**Finding a suitable mean nearest-neighbour distance among crystals of space group Pm that contain silver**

We have 11 crystals of space group Pm that contain silver and want one with a mean nearest-neighbour distance of 2.5324 Å, within 0.0100 Å. The mean nearest-neighbour distance is calculated for one candidate at a time, with PET-OMat-S using UPET 0.3.1.

The following table lists the candidates together with their mean atomic mass, which is already known.

\begin{tabular}{lr}
\hline
candidate & mean atomic mass (u) \\
\hline
Ca2Ga3Ag3 & 76.6 \\
NiAg2Sn & 98.3 \\
Al3In3Co2Ag2 & 75.9 \\
CuAg3Pd2Sn2 & 104.7 \\
Cu3AgP4Se4 & 61.5 \\
Co2Ag3PdSn2 & 98.2 \\
CoCuAg4Sn2 & 98.9 \\
CuAgPdSn & 99.1 \\
Ni4CuAgSn2 & 80.5 \\
Cs3KAg2Sb2 & 112.1 \\
NiCu2Ag3Sn2 & 93.4 \\
\hline
\end{tabular}

Since earlier results for crystals of space group Pm that contain silver show that a higher mean atomic mass mostly goes with a larger mean nearest-neighbour distance, we can use the mean atomic mass to guide the choice.

1. The first candidate is Co2Ag3PdSn2, with a mean nearest-neighbour distance of 2.6822 Å.
2. Too high. NiCu2Ag3Sn2, with a lower mean atomic mass of 93.4 u, comes next. It yields 2.7258 Å.
3. Here the result for NiCu2Ag3Sn2 went the wrong way, against what the rule of thumb suggests. The mean atomic mass is therefore not all that counts. We continue with the search. Since the result is above the target, I moved to a lower mean atomic mass and took Ni4CuAgSn2 (80.5 u), which gave 2.5968 Å.
4. A straight line through the last two results puts the target at a mean atomic mass of about 74.1 u. Of the remaining candidates, Al3In3Co2Ag2 comes nearest, with 75.9 u, and gives 2.5346 Å.

Since the result lies within the tolerance of the target, this is the crystal we were searching for.